Which of 10 crystals of space group P3m1 that contain nitrogen has an elastic constant C33 of 374.30 GPa, within 10.00 GPa? This was determined by calculating the elastic constant C33 of one candidate at a time in the unnamed code with HSE06.

Earlier calculations provide mean nearest-neighbour distance for all candidates, as summarised below.

| candidate | mean nearest-neighbour distance (Å) |
|---|---|
| MgTiN2 | 2.016 |
| ZrZnN2 | 2.040 |
| AlWN2 | 1.888 |
| ZrCuN2 | 2.027 |
| NbVN2 | 1.876 |
| MgZrN2 | 2.082 |
| ZrCdN2 | 2.187 |
| MgHfN2 | 2.074 |
| NbGaN2 | 1.982 |
| WMoN2 | 1.968 |

Previous results on crystals of space group P3m1 that contain nitrogen were used as a guide. For these, a larger mean nearest-neighbour distance has mostly been accompanied by a lower elastic constant C33.

A first calculation for MgZrN2 yields 361.40 GPa. This is too low, so a crystal with a smaller mean nearest-neighbour distance is taken next: MgHfN2, with a mean nearest-neighbour distance of 2.074 Å. It gives 379.14 GPa. The result lies within tolerance, so this is the crystal being searched for.